Search for a specified minimum direct gap in crystals that contain lithium

This section identifies which of 11 crystals that contain lithium reaches a minimum direct gap of 4.37 eV to within 0.10 eV. Each candidate is calculated in turn with r2SCAN in the unnamed code. For each candidate, the formation energy from earlier calculations is given below.

| candidate | formation energy (eV/atom) |
|---|---|
| LiYTe2 (R3m) | -1.26 |
| LiTaO3 (Cmcm) | -2.75 |
| NaLiSe2 (P6_3/mmc) | -0.97 |
| LiTaCu2Te4 (P-42m) | -0.48 |
| LiTaS3 (R3c) | -1.17 |
| NaLiTe2 (P6_3/mmc) | -0.81 |
| LiSbO3 (R-3) | -1.82 |
| LiGaSnS4 (I-4) | -0.88 |
| LiScCo4Se8 (F-43m) | -0.65 |
| LiNbO3 (R-3) | -2.77 |
| LiAgB2O4 (I-4) | -1.96 |

Earlier results for crystals that contain lithium show that those with a higher formation energy mostly have a smaller minimum direct gap. This guides the choice of candidates. LiSbO3 is calculated first and gives a minimum direct gap of 4.01 eV. Being below the target, the result calls for a lower formation energy. The next candidate, LiAgB2O4 at -1.96 eV/atom, gives 3.96 eV. Contrary to the rule of thumb, LiAgB2O4 moved the result away from the target. The formation energy thus does not determine the outcome alone, and the search goes on. Since the result falls short of the target, the next candidate has a lower formation energy. This is LiTaO3 (-2.75 eV/atom), which gives 4.38 eV. With a result matching 4.37 eV, this crystal is the one sought, identified after three runs.